Among 12 films that contain mercury, one with an ionisation energy of 5.69 eV within 0.03 eV is sought. PBEsol calculations in VASP 6.6.1 treat one candidate at a time. The following values of mean nearest-neighbour distance come from earlier calculations on the candidates.

```
candidate          crystal structure                     film  mean nearest-neighbour distance (Å)
Mg2Cd2HgS5(11-20)                R3m                    8.2 Å                               2.4332
MgHg2Te2S(11-20)                P3m1                    6.7 Å                               2.5962
ZnHgTeSe(11-20)                 P3m1                    6.5 Å                               2.4986
Mg2HgSi3N6(110)                    –  10 Å, Hg at the surface                               1.7887
HgCdTe2(11-20)                  P3m1                    6.9 Å                               2.7665
Zn3Hg2Te5(100)                 I-4m2                    8.8 Å                               2.6453
MgZnHgTe3(11-20)                P3m1                    6.7 Å                               2.6822
Mg3HgSe2S2(11-20)               P3m1                    6.2 Å                               2.4569
MgHgO2(11-20)                   P3m1                    8.4 Å                               1.9872
Be3HgSe2S2(11-20)                R3m                    5.5 Å                               2.1557
ZnCd2Hg2S5(100)                 Imm2                    8.1 Å                               2.4230
AlGaHgO4(11-20)                  R3m                    4.7 Å                               1.8317
```

Earlier results for films that contain mercury show that those with a larger mean nearest-neighbour distance mostly have a lower ionisation energy. This trend guides the choice of candidates, and it applies only to films that contain mercury.

First candidate: MgHg2Te2S(11-20), giving 5.35 eV.

Below target, so a smaller mean nearest-neighbour distance is needed. ZnCd2Hg2S5(100), at 2.4230 Å, gives 5.71 eV.

The value lies within the tolerance, so this crystal is the answer to the search.